Using SIESTA with PBE, I determine at which share of Al replaced by In the lattice parameter a of Al2NiCu (P4/mmm) is 3.21 Å, to within 0.01 Å. The protocol allows runs at 0, 25, 50, 75 and 100 % and at no other settings.

At 75 %, the first calculation yields 3.13 Å.
The value is too low, but I do not yet know the direction. At 50 %, I obtain 3.07 Å.
The last step went the wrong way, so I go to 100 %, on the other side. It gives 3.21 Å.
This is within the tolerance, so I stop here.